The aim is to find the share of Se replaced by Te at which CsYCdSe3 (Cmcm) has a lattice parameter a of 4.33 Å (tolerance 0.01 Å). Calculations were run with PBE in VASP. The available settings are limited to 0, 16.7, 66.7, 83.3 and 100 %.

The search begins at 100 %, which yields 4.55 Å. The first run used a setting at one end of the available range, and its value was too high. Only settings on one side therefore remain, and the next is 83.3 %, which gives 4.52 Å. Moving further in the same direction, to 16.7 %, gives 4.33 Å. The value is accepted, being within the tolerance, and the search ends.